Searching crystals of space group Cmm2 for a chosen mean nearest-neighbour distance

So here's the problem: of 15 crystals of space group Cmm2, which one has a mean nearest-neighbour distance of 2.7231 Å, to within 0.0300 Å? We'll compute the mean nearest-neighbour distance one candidate at a time, with PBEsol in VASP. What we already know for every candidate is the mean atomic mass, listed here.

| candidate | mean atomic mass (u) |
|---|---|
| Pd5Pt3 | 140 |
| Sc5Al3N8 | 26 |
| ZrCo5IrGe6 | 78 |
| Mg3HgSe2S2 | 62 |
| Ti2NbVO8 | 31 |
| Ti2Cr2CN3 | 32 |
| Sc3In5N8 | 51 |
| TiTaMo2 | 105 |
| Mg5Cd3S8 | 45 |
| GaIn3Sb2P2 | 90 |
| Zr2HfNbO8 | 48 |
| Hf2SiGeO8 | 49 |
| Zr2Ta5NbSi4 | 108 |
| V2WO8 | 38 |
| Li4Mg2SiSn | 28 |

The choice is guided by earlier results for crystals of space group Cmm2, in which a higher mean atomic mass mostly came with a larger mean nearest-neighbour distance.

1. The first candidate is Zr2Ta5NbSi4, which gives 2.6221 Å.
2. The result is below the target, so we pick a crystal with a higher mean atomic mass, namely Pd5Pt3 at 140 u, and get 2.7429 Å.

Since the result is within the tolerance of the target value, this is the crystal we wanted.